Adjusting the biaxial strain in the (0001) plane until BP (wurtzite) has the required mean nearest-neighbour distance

I looked for the biaxial strain in the (0001) plane at which the mean nearest-neighbour distance of BP (wurtzite) hits 1.966 Å (tolerance 0.002 Å), using GFN1-xTB in tblite. Runs are only available at -1, 0, +1 and +2 %.

The first run, at 0 %, gives 1.979 Å.

Stretching a crystal usually moves its atoms apart. With the current value too high, that points to -1 %, and the run there gives 1.965 Å.

That is within the tolerance, so the search stops here.